# Which of the crystals of space group Imma comes closest to the target bulk modulus

Our aim was to identify, among 14 crystals of space group Imma, a crystal with a bulk modulus of 88.2 GPa to within 7.0 GPa. Each candidate's bulk modulus was calculated in turn with PET-OMAD-S in UPET.

For each of the candidates, the formation energy is available from previous calculations, as shown below.

| candidate | formation energy (eV/atom) |
|---|---|
| HfSnS4 | -0.9704 |
| AlCuW | -0.0841 |
| MgPtPb | -0.3822 |
| TiSnS4 | -0.8373 |
| InRuPb | 0.2160 |
| Cd3SnTe4 | -0.2797 |
| MgCuAg | -0.0923 |
| HfWS4 | -1.0203 |
| ZrSnS4 | -0.9512 |
| TiVMo | 0.2604 |
| ScAlGa | -0.5409 |
| Zr2HfTiN4 | -1.9268 |
| K2Li2SeS | -1.2393 |
| CsKPdCl4 | -1.4237 |

Since earlier work on crystals of space group Imma found that a higher formation energy usually accompanies a higher bulk modulus, the candidates were chosen with this in mind.

Our starting point was Cd3SnTe4, for which the calculation gave 49.4 GPa.

The result was too low. We therefore chose a candidate with a higher formation energy, InRuPb with 0.2160 eV/atom, and obtained 100.9 GPa.

With the value above the target, we moved to AlCuW, whose formation energy of -0.0841 eV/atom is lower, and found 198.6 GPa.

The value for AlCuW went the wrong way, contrary to the rule we had assumed, so other influences besides the formation energy must play a part. We kept searching. With the value above the target, we moved to MgCuAg, whose formation energy of -0.0923 eV/atom is lower, and found 88.1 GPa.

That matches the target of 88.2 GPa, and the search was complete.